### Finding the pressure at which Sn (diamond) reaches a target maximum zone-centre phonon frequency without LO shift

The maximum zone-centre phonon frequency without LO shift of Sn (diamond) is to reach 184 cm⁻¹, within 3 cm⁻¹, by a suitable choice of pressure. Calculations with PET-OMat-S in UPET 0.3.1 find it. Only the settings 0, 2, 4 and 6 GPa can be used for runs.

A first run at 0 GPa yields 178 cm⁻¹. An end setting was used first and its value is too low. Only one side is left to search, and 2 GPa comes next, with 191 cm⁻¹. Result: no setting found. The neighbours 0 GPa and 2 GPa bracket 184 cm⁻¹, both outside the tolerance, and 0 GPa comes closer, at 178 cm⁻¹. Interpolating linearly, 184 cm⁻¹ would be reached at about 0.9 GPa.